The goal is a volume per atom of 6.90 Å³ for NiH2O2 (P-3m1), with a tolerance of 0.01 Å³. We vary the pressure and calculate each case with LDA+U in GPAW. Only a fixed set of settings can be run: 0, 0.5, 1 and 2 GPa.

A first calculation at 0 GPa gives 7.05 Å³.

Here the result is too high. Since pressure lowers the volume per atom, we can tell where to look rather than guess. The next run uses 0.5 GPa, and it yields 7.01 Å³.

Following the straight line through the last two runs leads to about 1.87 GPa. So the next run is at 2 GPa, which yields 6.89 Å³.

This meets the target of 6.90 Å³ within the tolerance. The search took three runs.